Progress on matching a set mean nearest-neighbour distance among crystals of space group Cm

We set out to find which of 16 crystals of space group Cm has a mean nearest-neighbour distance of 2.719 Å, within 0.030 Å, calculating the mean nearest-neighbour distance with rev-vdW-DF2 in VASP 6.6.1 for one candidate at a time.

The following table lists the candidates together with their mean atomic mass, known in advance.

| candidate | mean atomic mass (u) |
|---|---|
| ZrHfBrCl5 | 65.86 |
| MgSn3O4 | 55.55 |
| Al3InSe4 | 63.96 |
| InB5P2N4 | 23.90 |
| Zr2TeSeS2 | 75.52 |
| ReMoS4 | 68.40 |
| GaIn7S8 | 70.62 |
| MgPbS2 | 73.91 |
| TaNbS4 | 67.02 |
| Be2BrCl3 | 34.05 |
| Bi3SbSe4S2 | 112.87 |
| Mo3SnTe6Se2 | 110.84 |
| Ga3AsSeS2 | 61.03 |
| BiSb3Te6 | 133.99 |
| Ni2P2Te3S3 | 65.83 |
| GeSnSb4Te2S6 | 80.42 |

Earlier results for crystals of space group Cm show that those with a higher mean atomic mass mostly also have a larger mean nearest-neighbour distance, and this was used to guide the choice of candidates.

The search opened with Ga3AsSeS2, which gave 2.504 Å. As that fell short of the target, GeSnSb4Te2S6 followed, a crystal with a higher mean atomic mass (80.42 u), and it gave 2.706 Å. This is the crystal that was sought, so the search ended here after two runs.